We calculate the mean nearest-neighbour distance of Ba2TaIrO6 (P4/mmm) with CHGNet 0.3.0 in the chgnet package at several values of the biaxial strain in the (001) plane until it equals 2.178 Å within 0.002 Å. Runs are possible only at 0, +1.5, +3 and +4.5 %.

First, at +1.5 %, the result is 2.189 Å. So far the value is too high, and stretching a crystal usually moves its atoms apart. This points to 0 %, giving 2.177 Å. This is within the tolerance of the target, so the search ends.